Looking through films that contain gallium for a given ionisation energy

Among 13 films that contain gallium, which one has an ionisation energy of 5.03 eV to within 0.08 eV? We calculate the ionisation energy with PBEsol in the unnamed plane-wave code, taking one candidate at a time.

The table below lists the band gap of each candidate, as known from earlier calculations.

```
candidate	crystal structure	film	band gap (eV)
Ga10Hg5Te4Se6(010)	–	9 Å, Te at the surface	0.5
MgGaInO4(11-20)	R3m	5.0 Å	1.6
Al2GaAs2P(11-20)	P3m1	4.0 Å	1.8
GaIn4P5(11-20)	R3m	4.1 Å	1.7
GaAlSb2(110)	I-42d	13.0 Å	0.5
AlGa4N5(10-10)	–	14 Å, Al at the surface	1.7
GaIn2As3(11-20)	P3m1	8.4 Å	1.0
GaAlN2(11-20)	R3m	9.4 Å	2.0
AlGa4Sb5(11-20)	R3m	8.7 Å	0.6
AlGa2InO6(100)	–	13 Å, Al at the surface	2.0
ScGaO3(11-20)	R3c	7.7 Å	2.9
GaN(10-10)	wurtzite	8.3 Å	1.6
AlGaIn2As4(010)	Cm	10.4 Å	0.8
```

Earlier results for films that contain gallium show that those with a larger band gap mostly have a higher ionisation energy. We use this to guide the choice among the candidates.

Our first calculation is for AlGa4N5(10-10), and the result is 5.50 eV.

Since the value is too high, we choose GaIn2As3(11-20), which has a smaller band gap of 1.0 eV. The calculation yields 4.95 eV.

This is close enough to the target of 5.03 eV, so this is the crystal we set out to find.